# Control of mean nearest-neighbour distance in FeBr2 (single layer) by biaxial strain in its plane

At which biaxial strain in its plane does the mean nearest-neighbour distance of FeBr2 (single layer) reach 2.588 Å, within 0.002 Å? This is answered by calculations with PBEsol in Quantum ESPRESSO. Only the settings 0, +1, +2 and +4 % can be computed.

We begin at +1 %, which yields 2.581 Å. Result so far: too low. Physical basis for the next step: stretching a crystal usually moves its atoms apart. Next setting: +2 %, giving 2.589 Å.

This is within the tolerance, so the search ends. Linear interpolation between the runs places the exact value 2.588 Å at roughly +1.88 %.